We search 10 crystals that contain strontium for an elastic constant C11 of 256.44 GPa, within 10.00 GPa. Each candidate is calculated in turn with PBEsol in VASP 6.6.1.

The following table gives the formation energy of every candidate. The values come from earlier calculations.

```
candidate                  formation energy (eV/atom)
SrNiO2 (P4/mmm)                                -1.855
SrTe (rock salt)                               -1.735
BaSrTi2O6 (Fm-3m)                              -3.243
SrTi2SnO6 (Fm-3m)                              -2.803
SrSi2 (P4_132)                                 -0.414
SrMnO3 (cubic perovskite)                      -2.354
SrPdTe (I4_1md)                                -1.121
SrHf2PbO6 (Fm-3m)                              -3.053
SrZn2As2 (P-3m1)                               -0.653
SrTiO3 (I4/mcm)                                -3.286
```

Earlier results for crystals that contain strontium show that those with a higher formation energy mostly have a lower elastic constant C11. This guides the choice.

1. First candidate: SrTe. Result: 86.22 GPa.
2. The result falls short of the target. We move to SrTiO3, with a lower formation energy of -3.286 eV/atom, and get 318.83 GPa.
3. The linear estimate for the formation energy is about -2.870 eV/atom. SrTi2SnO6 comes closest among the remaining candidates, at -2.803 eV/atom. Result: 331.78 GPa.
4. SrTi2SnO6 did not follow the expected trend. Its result moved away from the target, so the formation energy does not explain everything. The search continues. To bring the value down, a crystal with a higher formation energy is chosen. This is SrMnO3 (-2.354 eV/atom), which gives 327.91 GPa.
5. The value is above the target, so we pick a higher formation energy. SrNiO2 has -1.855 eV/atom and gives 250.71 GPa.

This crystal matches the target. No further candidates are needed.